This memo records a search among 9 crystals of space group R3m for a volume per atom of 28.31 Å³ within 0.40 Å³, calculating one candidate at a time with PBE+D3(BJ) in VASP. The table below gives the mean atomic mass of every candidate, which is known beforehand.

| candidate | mean atomic mass (u) |
|---|---|
| BiSb3Te3Se3 | 119 |
| InAs3Se3S3 | 67 |
| In4Se3S | 91 |
| SiPbP2 | 74 |
| AlAgPCl | 50 |
| GaInSb2 | 107 |
| Ga2PBr | 63 |
| InBiPCl | 98 |
| Al3GaAg4Se4O4 | 60 |

For crystals of space group R3m, earlier results show that those with a higher mean atomic mass mostly have a larger volume per atom. The next candidate is chosen on this basis.

Candidate 1: SiPbP2. Result: 25.40 Å³. Since the value falls short of the target, In4Se3S is chosen next for its higher mean atomic mass of 91 u. Result: 28.52 Å³. The target of 28.31 Å³ is met by this crystal, and the search stops here.